The aim is the thickness of a film with (010) faces at which LiInSe2 (Pna2_1) has a minimum direct gap of 1.78 eV (tolerance 0.02 eV). Runs were done with PBE in GPAW. The setting can only take the values 4.3, 8.6, 12.8 and 17.1 Å.

Starting at 8.6 Å gives 1.84 eV.

The value is above target. To find the direction, a second run at 12.8 Å gives 1.78 eV. That is within the tolerance of the target, so the search stops here after two runs.